For WSeS (single layer), the biaxial strain in its plane is varied until the mean nearest-neighbour distance equals 2.4205 Å within 0.0010 Å. All runs use Stillinger-Weber in LAMMPS 22 Jul 2025. Calculations are possible at -1, -0.5, 0, +0.5 and +1 % and at no other setting.

The search begins at -1 %, which gives 2.4138 Å. So far the result is too low. It is known that stretching a crystal usually moves its atoms apart. The next setting was therefore -0.5 %, which gave 2.4206 Å. The target of 2.4205 Å is met within the tolerance. The search is complete after two runs. Interpolation between runs puts exactly 2.4205 Å at about -0.507 %.